Goal: find among 11 crystals of space group Amm2 one with a mean nearest-neighbour distance of 2.5297 Å within 0.0400 Å. Candidates are calculated one after another using r2SCAN in GPAW 26.7.0. Candidates and their known mean atomic mass:

| candidate | mean atomic mass (u) |
|---|---|
| Si3Ge2SnC2 | 47 |
| CsPbIBr2 | 125 |
| Al4SbP3 | 40 |
| CsSnIBr2 | 108 |
| IrRu5WMo | 122 |
| ZrW3Si8 | 72 |
| SiGe | 50 |
| BaTi2PbO6 | 54 |
| CsGeIBr2 | 98 |
| Pd4Pt2Si3 | 100 |
| TiWSi4 | 57 |

The search relies on earlier results for crystals of space group Amm2. In these, the mean nearest-neighbour distance is mostly larger where the mean atomic mass is higher.

Candidate 1 is SiGe. The calculated mean nearest-neighbour distance is 2.3861 Å. The value is too low, so the search moves to a higher mean atomic mass. TiWSi4 has 57 u, and its result is 2.5482 Å. This is the crystal the search was for. The search ends.